**Finding the biaxial strain in the (001) plane that gives InN (rock salt) the right band gap**

At what biaxial strain in the (001) plane does InN (rock salt) arrive at a band gap of 0.31 eV, give or take 0.01 eV? The search below answers this with r2SCAN calculations in GPAW 26.7.0. The geometry of each crystal came from an earlier relaxation with PBEsol, a method other than the one used for the values here. Because runs can only be performed at 0, +0.8, +1.6 and +2.4 %, the question comes down to choosing among these settings.

At 0 %, the opening run comes out at 0.50 eV.

The search began at the edge of the range, where the result turned out too high. That narrowed the options to settings on one side only, and the following run, with +1.6 %, gives 0.31 eV.

With that, the target of 0.31 eV is met within the tolerance, and two runs turned out to be enough.